### Screening crystals of space group F-43m by minimum direct gap

There are 13 crystals of space group F-43m to choose from. We want one with a minimum direct gap of 1.20 eV, give or take 0.20 eV. We calculate one candidate at a time with HSE06 in VASP. The structures used here come from an earlier relaxation with r2SCAN. The following table lists the mean atomic mass of the candidates, which is already known.

```
candidate	mean atomic mass (u)
KLaHfTiO6	50
LiLaHfTiO6	47
Sc4ZnCdO8	35
Si7PbC8	31
MgIn4HgS8	67
SiGe6O8	39
CaZrTiPbO6	48
TiAlCoRu	59
SiSn6O8	58
Mg4TiSnO8	28
NaHfTiBiO6	55
LiIn5Se8	87
CsRbAgSbCl6	66
```

For crystals of space group F-43m, earlier results show that the mean atomic mass and the minimum direct gap mostly move in opposite ways. So a higher mean atomic mass points to a smaller minimum direct gap. I chose candidates with this in mind.

1. For SiGe6O8, the first candidate, we get 3.64 eV.
2. Since the result is too high, we look for a higher mean atomic mass. LiIn5Se8 has 87 u. Its result is 0.66 eV.
3. This is too low. So we pick a crystal with a lower mean atomic mass: MgIn4HgS8, with 67 u. It gives 2.08 eV.

At this point no candidate is left to try in the expected range. The search rule and the earlier results put the mean atomic mass of the wanted crystal between 67 u and 87 u. The closest we found was LiIn5Se8, at 0.66 eV. The search ends without a crystal that fits.